**Screening crystals of space group R3m that contain phosphorus by minimum direct gap**

I have 12 crystals of space group R3m that contain phosphorus to choose from and want one with a minimum direct gap of 1.48 eV, within 0.06 eV. The minimum direct gap is calculated with r2SCAN in VASP 6.6.1, candidate by candidate. The crystal structures used here had already been relaxed with PBEsol. The following list shows the mean atomic mass of all candidates, which is available before the search begins.

```
candidate   mean atomic mass (u)
Ga5As4P                    67.93
Ga5AsP4                    54.74
Al4InP5                    37.76
Ga2AsP                     61.34
AlGa2In2P5                 55.09
In5AsP4                    77.29
GaBP2                      35.62
Al3In2P5                   46.55
Al6GaP7                    32.03
Ga3In2P5                   59.37
Al5AsP4                    33.37
Al2AsP                     39.96
```

Earlier results on crystals of space group R3m that contain phosphorus link a higher mean atomic mass to a smaller minimum direct gap in most cases, and I rely on that when picking candidates.

The first candidate is Al5AsP4. Its minimum direct gap comes out as 2.68 eV. That is too high, so I turn to a crystal with a higher mean atomic mass: Ga2AsP, whose mean atomic mass is 61.34 u. It gives 1.46 eV. So this is the crystal the search was after, and I stop here.